The question is which of 11 carbon vacancies in crystals that contain nitrogen has a defect formation energy of 3.02 eV, within 0.05 eV. The defect formation energy is calculated with PBEsol in VASP, one candidate at a time.

The following table gives the outward shift of the neighbours of the candidates. These values come from earlier calculations.

```
candidate,crystal structure,defect,mean outward shift of neighbours (Å)
ZrHf7C4N4,Fmm2,"C vacancy (site 1 of 2), cell of 31 atoms",0.075
In4CN3,Pm-3m,"C vacancy, cell of 31 atoms",0.112
Ti3CN2,Immm,"C vacancy, cell of 29 atoms",0.101
Ta4CN,P-3m1,"C vacancy, cell of 23 atoms",0.016
Zr4C3N,Pm-3m,"C vacancy, cell of 31 atoms",0.083
BaC2S2N2,C2/c,"C vacancy, cell of 27 atoms",-0.153
TiTaCN,R3m,"C vacancy, cell of 27 atoms",0.110
HfTiCN,I-4m2,"C vacancy (next to 4 Hf and 2 Ti), cell of 31 atoms",0.082
Hf3CN2,P2_1/m,"C vacancy, cell of 23 atoms",0.056
Hf2CN,R-3m,"C vacancy, cell of 31 atoms",0.058
HfNbCN,R3m,"C vacancy, cell of 27 atoms",0.098
```

Earlier results cover carbon vacancies in crystals that contain nitrogen. Within this group, the defect formation energy is mostly lower when the outward shift of the neighbours is larger. This trend guides the next choice.

First, the C vacancy in ZrHf7C4N4 is tried. Its defect formation energy is 2.04 eV. Since the value is too low, the C vacancy in Hf3CN2 follows. Its outward shift of the neighbours of 0.056 Å is smaller. The calculation gives 2.08 eV. The result falls short. The search moves to a smaller outward shift of the neighbours. The candidate is the C vacancy in Ta4CN, at 0.016 Å. The result is 3.05 eV. The condition is fulfilled by this crystal. No further candidates are examined.